Finding the share of Mo replaced by Ta that gives Nb2WMo2 (Fmm2) a target volume per atom

The question here is at which share of Mo replaced by Ta the volume per atom of Nb2WMo2 (Fmm2) reaches 17.053 Å³, within 0.050 Å³. We answer it with PET-OMat-S calculations in UPET 0.3.1. Runs can be done at 0, 25, 50, 75 and 100 %, but not at any setting in between or beyond.

We start at 100 % and get 17.800 Å³. Starting at one end of the range gave a value above what we want. From here the search can only go one way, so we try 50 %. The result is 17.252 Å³. A linear estimate from the last two runs points to about 32 %. We use 25 %, the nearest setting we can run, and obtain 17.030 Å³. That is close enough to the target of 17.053 Å³, so the search ends after three runs.